**Biaxial strain in the (001) plane as a handle on the minimum optical phonon frequency of ZnF2 (rutile)**

In this exercise, the biaxial strain in the (001) plane is varied until the minimum optical phonon frequency of ZnF2 (rutile) lies within 1 cm⁻¹ of 56 cm⁻¹. The minimum optical phonon frequency is calculated with PBEsol in VASP 6.6.1. Keep in mind that calculations are possible at 0, +1, +2 and +3 % only.

Starting at +1 %, the result is 65 cm⁻¹. Next, to find out which way to move from a value that is too high, we run at +2 %: 71 cm⁻¹. A straight line through the last two runs reaches the target at about -0.5 %. The nearest available setting is 0 %, which gives 56 cm⁻¹. The target of 56 cm⁻¹ is now met within the tolerance, and the search is complete.